### Target density for ScInCu2O4 (C2/m): search over biaxial strain in the (100) plane

At which biaxial strain in the (100) plane does the density of ScInCu2O4 (C2/m) come to 5.311 g/cm³, within 0.020 g/cm³? Calculations with PBEsol in VASP are used to answer this. Calculations are available only at the following settings: 0, +1.2, +2.4 and +3.6 %.

The search starts at 0 %, with a result of 5.521 g/cm³. It is known that stretching a crystal usually lowers its density. As the value was too high, the search moved to +1.2 %, and the result was 5.433 g/cm³. The linear estimate from the last two runs is about +2.9 %. The run is made at +2.4 %, the nearest available setting, and gives 5.347 g/cm³. The last step went in the right direction but not far enough. The next run, further on at +3.6 %, gives 5.265 g/cm³. The search ends without a match. The settings +2.4 % and +3.6 % are adjacent, and their results bracket the target of 5.311 g/cm³, yet both fall outside the tolerance. The closest result, 5.347 g/cm³, belongs to +2.4 %. A straight line between the two results meets the target at approximately +2.9 %.